Finding the strain along [001] under uniaxial stress at which BiO2 (C2/c) reaches a given band gap

In this exercise, the strain along [001] under uniaxial stress is varied until the band gap of BiO2 (C2/c) equals 3.219 eV within 0.006 eV. The values are calculated with HISS using the unnamed code. Runs may be carried out at 0, +1, +2 and +3 %, and at no other settings.

We begin at +2 %, which yields 3.179 eV. This value is too low. One run alone cannot show which way to go, so we next calculate at 0 %, with the result 3.234 eV. Drawing a straight line through the two most recent points, we expect the target at roughly +0.5 %. The closest setting we can use is +1 %. It gives 3.218 eV. This lies within the tolerance of the target, and the search ends here after three runs.